The aim here is to find the biaxial strain in the (001) plane at which the mean nearest-neighbour distance of HfSiO4 (I4_1/amd) reaches 1.7094 Å, within 0.0007 Å. Calculations with HSE06 in VASP 6.6.1 provide the answer. Runs are available at -1, -0.5, 0, +0.5 and +1 % and at no other settings.

The search begins at 0 %, where the result is 1.7025 Å. So far the result is too low. Physics offers a guide here: stretching a crystal usually moves its atoms apart. Following that hint, the next run uses +0.5 % and yields 1.7059 Å. A straight line through the last two runs reaches the target at about +1.01 %. The nearest available setting is +1 %, which gives 1.7093 Å. That falls inside the tolerance, which brings the search to a close.